Setting the volume per atom of ZnCo3NiCu3 (P-6m2) by means of pressure

At which pressure does the volume per atom of ZnCo3NiCu3 (P-6m2) come to 11.31 Å³, within 0.03 Å³? The search answers this with MACE-MPA-0 calculations in MACE. Calculations are available only at 0, 2, 4, 6 and 8 GPa.

A first calculation at 8 GPa yields 11.09 Å³.

A result that is too low calls for a change of setting. The change is chosen because pressure lowers the volume per atom. 6 GPa is taken next. It yields 11.20 Å³.

A linear estimate from the last two runs puts the target near 4.0 GPa. The closest setting that can be used is 4 GPa. The run there gives 11.32 Å³.

This value is close enough to the target. The search is complete.